### Tuning the density of Sr6ZnRu2O12 (C2/m) through the biaxial strain in the (001) plane

The question is at what biaxial strain in the (001) plane the density of Sr6ZnRu2O12 (C2/m) equals 5.34 g/cm³, give or take 0.01 g/cm³. Each run is a PET-OMat-S calculation in UPET 0.3.1. Calculations can be done at 0, +0.75, +1.5 and +2.25 % and at no other setting.

We start at 0 % and get 5.44 g/cm³. So far the result is too high. We know that stretching a crystal usually lowers its density. That points to +1.5 %, which gives 5.34 g/cm³. Good enough. The search is finished.